Question: which of 15 crystals of space group P-6 has a density of 3.43 g/cm³, within 0.30 g/cm³? The density is calculated for one candidate at a time with SevenNet-l3i5 in SevenNet.

Known in advance for all candidates: the mean atomic mass.

\begin{tabular}{lr}
\hline
candidate & mean atomic mass (u) \\
\hline
NbMoN2 & 54.2 \\
Mn3Ni3AsP2 & 53.1 \\
Ba2CuTe3 & 120.2 \\
ZrCrN2 & 42.8 \\
Mn3Ni3BiP2 & 68.0 \\
Na3Al3Ga2N6 & 26.7 \\
Si3Pb3N8 & 58.4 \\
Fe3Rh3SiGe2 & 72.2 \\
Nb3Co3Si2Ge & 64.9 \\
Mn3Ni3SbP2 & 58.3 \\
Na3Ga2In3N6 & 45.5 \\
TiSnO2 & 49.6 \\
Ta2NbN3 & 82.8 \\
Si3Ge3N8 & 29.6 \\
Ta3Co3Si2Ge & 94.3 \\
\hline
\end{tabular}

For crystals of space group P-6, mean atomic mass and density have mostly risen together in earlier results: a higher mean atomic mass, a higher density. Candidates are picked accordingly.

Run 1: Fe3Rh3SiGe2. Result 8.43 g/cm³. A lower mean atomic mass should lower the result. Candidate Na3Al3Ga2N6 (26.7 u) gives 3.55 g/cm³. The target was 3.43 g/cm³, and this crystal meets it. Search stopped after two runs.